# Which of the crystals of space group Cm has the effective electron mass we want?

Our task is to find, among 13 crystals of space group Cm, a crystal whose effective electron mass is 0.27 mₑ, within 0.01 mₑ. We use LDA in GPAW 26.7.0 and calculate one candidate after another. The crystal structures themselves come from an earlier relaxation with r2SCAN, a separate method.

Earlier calculations give us the band gap of every candidate, listed here:

| candidate | band gap (eV) |
|---|---|
| In4BrCl3 | 1.13 |
| Zn4Be2Cd3Hg3S12 | 0.57 |
| Zn2BeHg3S6 | 0.34 |
| Rb2Au2I5Cl | 0.62 |
| Cd3HgS4 | 0.43 |
| Mg3HgSe2S2 | 1.12 |
| Zn2Cd9HgS12 | 0.82 |
| MnCdTe2 | 0.91 |
| In4Br3Cl | 1.05 |
| Mg2SiSnO6 | 2.11 |
| Al6SbAs3P2 | 1.03 |
| Ge3Sb2Te3Se3 | 0.40 |
| ZrHf2GeO8 | 3.52 |

We can use a trend seen in earlier results for crystals of space group Cm. Those with a larger band gap mostly have a larger effective electron mass, which tells us where to look.

1. We start with Mg3HgSe2S2. Its effective electron mass comes out as 0.14 mₑ.
2. To bring the value up, we go to a crystal with a larger band gap: In4BrCl3, at 1.13 eV. This gives 0.26 mₑ.

That is the crystal we wanted. The search ends here.